**Search over biaxial strain in the (100) plane for a target density of ZrSi2O6 (C222)**

The aim was to find the biaxial strain in the (100) plane that brings the density of ZrSi2O6 (C222) to 2.750 g/cm³, within 0.007 g/cm³. I calculated it with PBEsol in VASP. Calculations are possible at -4.5, -3, -1.5 and 0 % only, and at no other setting.

The first run, at 0 %, gives 2.613 g/cm³. The current value is too low. From physics, stretching a crystal usually lowers its density. The next setting is therefore −3 %, and there the value is 2.698 g/cm³.

Drawing a straight line through the last two points puts the target at about −4.8 %. At −4.5 %, the closest available setting, the result is 2.746 g/cm³. With this result the search is finished, after three runs in total.